Task: find the thickness of a film with (110) faces at which the ionisation energy of Li2BrCl (P4/mmm) reaches 6.881 eV, within 0.005 eV. Calculations with PBE in GPAW. Runs are available only at 5.3, 10.7, 16 and 21.4 Å.

First run at 10.7 Å gives 6.891 eV.

High by more than the tolerance. Second point at 16 Å: 6.878 eV. This is within the tolerance around the target of 6.881 eV, so the search ends here after two runs.